This entry seeks the thickness of a film with (100) faces at which Ca2PtO4 (Pbam) has an ionisation energy of 5.767 eV. A deviation of 0.008 eV is accepted. The runs use HISS+SOC in the unnamed code. These calculations start from structures relaxed with HSE06. Each run must use one of the settings 5.7, 8.6, 11.4 and 14.3 Å.

Starting at 8.6 Å gives a value of 5.712 eV. The result is too low. A second point is needed to find the direction. At 11.4 Å the value is 5.746 eV.

The last step fell short. Going on to 14.3 Å gives 5.766 eV. The result matches the target of 5.767 eV within the tolerance. The search stops after three runs.